Among crystals of space group P3m1, a crystal with the wanted effective hole mass

We want to find which of 11 crystals of space group P3m1 has an effective hole mass of 0.222 mₑ, within 0.020 mₑ. We calculate the effective hole mass for one candidate at a time with HSE06 in the unnamed plane-wave code.

The following table shows the band gap of the candidates, which earlier calculations provide.

```
candidate	band gap (eV)
MgHgTe2	1.0
MgHgS2	1.7
GaB2SbAs2	1.0
MgCdS2	3.0
MgHfN2	3.5
AlAuS2	2.2
AlAgS2	2.8
Rb2KTaNb2O9	4.0
Al2Ga4As3P3	1.8
MgZrN2	3.3
Al6SbAs4P	1.2
```

Earlier results for crystals of space group P3m1 show that those with a larger band gap mostly have a larger effective hole mass. I use this to guide the choice.

Our first calculation treats MgHfN2 and gives an effective hole mass of 0.504 mₑ.

This is above the target, so we pick a crystal with a smaller band gap next: AlAgS2, with a band gap of 2.8 eV. It gives 0.668 mₑ.

Instead of approaching the target, the result for AlAgS2 moves away from it. So the band gap is only part of the picture, and we carry on. Since the last value is too high, the next candidate is MgHgS2, with a smaller band gap of 1.7 eV. We obtain 0.409 mₑ.

Because the result is too high, we move to a smaller band gap and choose Al6SbAs4P (1.2 eV). Its result is 0.291 mₑ.

With the result above the target, we turn to a smaller band gap. The candidate MgHgTe2 has a band gap of 1.0 eV and gives 0.212 mₑ.

The search stops here, after five runs, because this crystal meets the target closely enough.